A crystal with a maximum zone-centre phonon frequency without LO shift of 393.38 cm⁻¹ (tolerance 30.00 cm⁻¹) is sought among 11 crystals of four elements. Each candidate is calculated in turn, using MACE-MPA-0 in MACE. The volume per atom of each candidate, taken from earlier calculations, is listed below.

| candidate | volume per atom (Å³) |
|---|---|
| TaNb2WC4 (P4/mmm) | 11.12 |
| LiLaSn2O6 (P4/mmm) | 13.48 |
| Zn3CdTe2Se2 (P-4m2) | 28.27 |
| ZrHfVN3 (P-3m1) | 10.88 |
| MgCoPCl (I-4m2) | 18.69 |
| Ti3Co3Si2Ge (P-62m) | 13.28 |
| Ca8ZnCuO10 (R-3m) | 13.27 |
| AlB3As2N2 (P3m1) | 11.41 |
| Co2IrRuSi8 (Pmmm) | 14.08 |
| CeTi2Sn2Sb (P4mm) | 25.52 |
| MgSc2GeO6 (P4/mmm) | 10.51 |

For crystals of four elements, a larger volume per atom has mostly been found together with a lower maximum zone-centre phonon frequency without LO shift in earlier results. The next candidate was selected on this basis.

Starting with AlB3As2N2, a maximum zone-centre phonon frequency without LO shift of 825.15 cm⁻¹ is obtained. Since the result is too high, CeTi2Sn2Sb follows, its volume per atom being larger at 25.52 Å³. It gives 190.92 cm⁻¹. This is too low, so a crystal with a smaller volume per atom is taken next: MgCoPCl, with 18.69 Å³. It gives 386.25 cm⁻¹. This matches the target within the tolerance, and the search ends with this crystal.